## Search of crystals of space group R3 for a target formation energy

The search covers 15 crystals of space group R3. Target: a formation energy of −2.4326 eV/atom, tolerance 0.1000 eV/atom. Each candidate is calculated separately with PBE in VASP. Known volumes per atom of the candidates, from earlier calculations, are as follows.

```
candidate   volume per atom (Å³)
Co3PdSi4                  11.721
TiRu2BiO6                 11.992
Cu2MoSnS6                 19.645
Na2TiWO6                  11.649
ScBi3O6                   15.703
Ta3Co3RuGe                14.717
Ca3SiGe5                  23.309
ZrHfCd2O6                 13.631
Sc2AlGaO6                 10.555
AlBiO3                    12.592
MgZn2O3                   12.319
CrAl3O6                    9.059
FeRuBi2O6                 12.831
Sc2GaInS6                 21.129
Ca2ZrHfS6                 23.885
```

The choice of candidate follows a trend seen in earlier results for crystals of space group R3. There, a larger volume per atom mostly comes with a higher formation energy.

Candidate 1: ScBi3O6. Result: −1.7443 eV/atom. To bring the value down, a crystal with a smaller volume per atom is taken: TiRu2BiO6, at 11.992 Å³. Its result is −1.3826 eV/atom. The value for TiRu2BiO6 is further from the target than before, which the rule of thumb does not predict. Other factors besides the volume per atom apply, and the search proceeds. Since the value exceeds the target, CrAl3O6 is chosen next for its smaller volume per atom of 9.059 Å³. Result: −2.7384 eV/atom. Joining the last two results by a straight line gives a volume per atom of roughly 9.721 Å³ for the target. The closest candidate left is Sc2AlGaO6, with 10.555 Å³. It gives −2.9325 eV/atom. The rule of thumb fails for Sc2AlGaO6, whose result moved away from the target. The volume per atom is not the sole influence. Further candidates follow. Since the value falls short of the target, Co3PdSi4 is chosen next for its larger volume per atom of 11.721 Å³. Result: −0.4942 eV/atom. By a linear estimate from the last two results, the target lies at a volume per atom near 10.794 Å³. Na2TiWO6, at 11.649 Å³, is the closest remaining candidate and gives −2.4184 eV/atom. This crystal satisfies the requirement, so no further candidates are checked. Total: six runs.